To find a crystal with a minimum direct gap of 2.040 eV (within 0.200 eV) among 11 crystals of two elements, I ran HSE06 calculations in the unnamed plane-wave code, one candidate after another. Here are the volumes per atom of the candidates, as known from previous calculations:

```
candidate    structure  volume per atom (Å³)
AlN           wurtzite                 10.37
MgS        zinc blende                 22.70
LaN           P6_3/mmc                 21.30
ZnTe       zinc blende                 29.01
SiGe            P6_3mc                 21.36
SnO2            rutile                 12.02
La2O3            P-3m1                 16.33
PbS          rock salt                 26.58
Al4C3             R-3m                 11.42
ZnO             P6_3mc                 11.93
SiO2            P3_221                 13.02
```

Within crystals of two elements, earlier results point to a smaller minimum direct gap for those with a larger volume per atom in most cases, so I used that as a guide.

Al4C3 was calculated first and gave a minimum direct gap of 2.900 eV. With the result too high, I turned to SiO2, which has a larger volume per atom (13.02 Å³), and obtained 8.012 eV. The result for SiO2 moved away from the target, against the rule of thumb, so the volume per atom is clearly not all that counts. Being above the target, this pointed towards a larger volume per atom, so I took ZnTe next, with a volume per atom of 29.01 Å³, and got 2.155 eV. This crystal fits the target, so no further candidates needed checking.